### Target band gap of AlBSbP (P3m1): search over pressure

The band gap of AlBSbP (P3m1) is to reach 1.921 eV, within 0.020 eV, by choice of the pressure. Runs use PBE0 in PySCF. Geometries come from a prior relaxation with PBEsol. The settings open to calculation are 0, 3, 6, 9 and 12 GPa, and no others.

Starting at 9 GPa gives 1.806 eV. The result lies below the target, and a single run gives no direction. The run at 6 GPa gives 1.921 eV. This meets the target within the tolerance. The search ends after two runs.